This search determines the thickness of a hydrogen-capped film with (10-10) faces that gives SiGe (R-3m) an electron affinity of 3.348 eV within 0.020 eV. Each run is a PBE calculation in GPAW. The available settings are limited to 3.4, 4.6, 5.7 and 6.9 Å.

A first run at 6.9 Å yields 3.423 eV. The first run used the setting at one end of the range. Its value was too high. Only settings on one side are left, so 5.7 Å is next. It gives 3.354 eV. This meets the target: at 5.7 Å, the result is 3.354 eV, after two runs in total.